Here we search for the biaxial strain in its plane that brings the minimum direct gap of MoSe2 (single layer) to 1.69 eV within 0.01 eV, using PBEsol in VASP. Our choice is restricted to -1, -0.5, 0, +0.5 and +1 %, because these are the only settings at which a run can be done.

At 0 %, the starting point, the result is 1.58 eV. Since the result is too low and one run gives no direction, we add a run at -1 %. It gives 1.69 eV. Since this lies within the tolerance, we stop here.